Which of 8 crystals of two elements has an effective electron mass of 0.080 mₑ, within 0.009 mₑ? The effective electron mass is calculated for one candidate at a time. The calculations use GLLB-SC in GPAW 26.7.0. These calculations used fixed structures. They had been relaxed earlier with PBE.

For each candidate, the band gap has already been calculated. The values are collected below.

| candidate | band gap (eV) |
|---|---|
| ZnS (wurtzite) | 3.56 |
| SnC (wurtzite) | 1.19 |
| ZnS (P6_3mc) | 3.47 |
| MgSe (rock salt) | 3.93 |
| Si3N4 (P6_3/m) | 7.09 |
| SnO2 (P4_2/mnm) | 2.59 |
| ZnO (wurtzite) | 2.24 |
| ZnSe (wurtzite) | 2.16 |

For crystals of two elements, earlier results link two properties. When the band gap is larger, the effective electron mass is mostly larger. The search follows this trend.

Start with MgSe. The calculation gives 0.329 mₑ. The result is above the target. A crystal with a smaller band gap is needed. ZnSe has a band gap of 2.16 eV, and it gives 0.116 mₑ. This lies above the target. A smaller band gap should help. SnC is taken next, with a band gap of 1.19 eV. The result is 0.081 mₑ. The value lies within the tolerance. The crystal we wanted has been found.